**Screening crystals of space group P4mm by maximum lasting d-shell moment**

Among 11 crystals of space group P4mm, which one reaches a maximum lasting d-shell moment of 0.17 μB, within 0.02 μB? Calculations with PBEsol+DMFT in w2dynamics 1.1.5 on the bands of Quantum ESPRESSO 7.5 go through them one at a time. Structure relaxation was done separately, with PBEsol, ahead of the calculations reported here. The DMFT results are for the paramagnetic state at 600 K.

From previous calculations, the maximum instantaneous d-shell moment of every candidate is known. The table lists them.

```
candidate,max. instantaneous moment of a d shell (μB)
BaTiS3,1.47
TaAlCoIr,1.40
AlGaCo2Cu2Ru2,1.53
BaTiSe3,1.50
GaCoCuRu,1.53
TaAlCoPt,1.40
HfTiRu3,1.60
AlCoCuRu,1.50
HfTiCu3,1.69
TaAlCoRu,1.45
HfTiAg3,1.76
```

The choice is guided by a trend seen earlier for crystals of space group P4mm: those with a larger maximum instantaneous d-shell moment tend to have a larger maximum lasting d-shell moment.

For the first candidate, BaTiSe3, the calculated maximum lasting d-shell moment is 0.01 μB. The result is below the target. Moving to a larger maximum instantaneous d-shell moment, we try HfTiRu3 (1.60 μB), which gives 0.18 μB. That is a match, which ends the search after two runs.